Finding the biaxial strain in the (0001) plane that gives GaInO3 (R3c) a chosen in-plane stress

Calculations with PBEsol in VASP are used to find at which biaxial strain in the (0001) plane the in-plane stress of GaInO3 (R3c) equals -13.054 GPa, within 1.000 GPa. Calculations are available only at -3, -1.5, +1.5 and +3 %.

The first run, at +1.5 %, gives 5.613 GPa.

So far the value is too high. It is known that more stretching needs more tensile stress, and this points to -3 % as the next setting. The calculation there gives -12.609 GPa. With -12.609 GPa at -3 %, the target is met. The search needed two runs.